Search for a target electron affinity among single layers

Calculations with PBE in the unnamed code, carried out for one candidate at a time, are used to find which of 13 single layers has an electron affinity of 3.21 eV within 0.10 eV.

Each candidate's band gap has been determined in earlier calculations. The values are as follows.

| candidate | band gap (eV) |
|---|---|
| Sb2S3 | 1.24 |
| MgSbSe3 | 1.12 |
| As2Te3 | 0.58 |
| TiSn3SeS7 | 0.53 |
| Bi2S2O | 1.01 |
| Zr2Se3S | 0.54 |
| As2Se3 | 0.68 |
| PbSO3 | 3.55 |
| MgCl2 | 5.98 |
| Zr3TiS8 | 0.73 |
| As2S3 | 1.02 |
| BiAsTe2Se | 0.55 |
| SiSe2 | 2.67 |

For single layers, previous results show a smaller electron affinity in most cases where the band gap is larger. This relation directs the search.

Calculated first, Zr2Se3S has an electron affinity of 5.20 eV.

This is too high, so a crystal with a larger band gap is taken next: PbSO3, whose band gap is 3.55 eV. It gives 2.18 eV.

The last two results, taken on a straight line, point to a band gap of about 2.52 eV. The closest remaining crystal, SiSe2 with 2.67 eV, gives 3.27 eV.

With its result inside the tolerance, this crystal is the one sought, and no further candidates are examined.